Calculations with GPAW 26.7.0 at the PBE+D3(BJ) level are used to find the biaxial strain in the (0001) plane at which Ga4TeSeS2 (P3m1) has a density of 4.64 g/cm³ ± 0.01 g/cm³. Runs exist for -0.8, 0, +0.8 and +1.6 % only. Other settings are not covered.

A first calculation at 0 % gives 4.69 g/cm³.

+1.6 % is chosen next. The value so far is too high, and stretching a crystal usually lowers its density. The run with +1.6 % gives 4.60 g/cm³.

A linear estimate based on the last two runs gives +0.89 %. The closest available setting is +0.8 %. It yields 4.64 g/cm³.

With 4.64 g/cm³ at +0.8 %, the target of 4.64 g/cm³ is met after three runs.